Searching among crystals that contain magnesium for a wanted bulk modulus

The task is to pick, from 10 crystals that contain magnesium, the one whose bulk modulus is 137.85 GPa within 5.00 GPa. We work through the candidates one by one, using SevenNet-0+D3(BJ) in SevenNet.

The following table collects the formation energy of each candidate from earlier calculations.

| candidate | formation energy (eV/atom) |
|---|---|
| Mg2ZrTi3O10 (Cm) | −3.0894 |
| Mg4ZnCdO6 (P-3m1) | −2.3062 |
| MgZnF4 (P-42_1m) | −2.9121 |
| MgZr2O5 (Cmcm) | −3.2199 |
| BaSr2MgGe2O8 (P-3m1) | −2.6082 |
| MgHgTe2 (P3m1) | −0.4481 |
| MgGeBr6 (R3) | −1.1443 |
| Mg2SiGeO6 (R3) | −2.5468 |
| MgCl2 (CdI2 type) | −2.0468 |
| Mg4Zr2SiSnN8 (P1) | −1.0968 |

When we look at earlier results for crystals that contain magnesium, a higher formation energy tends to go with a lower bulk modulus. That gives us a sensible way to choose.

First up is BaSr2MgGe2O8, for which we obtain 95.16 GPa.

The result is below the target. Following the rule of thumb, we move to a lower formation energy and choose MgZr2O5 (−3.2199 eV/atom), which gives 140.96 GPa.

We are now close enough to the target of 137.85 GPa, and this crystal is the one we wanted.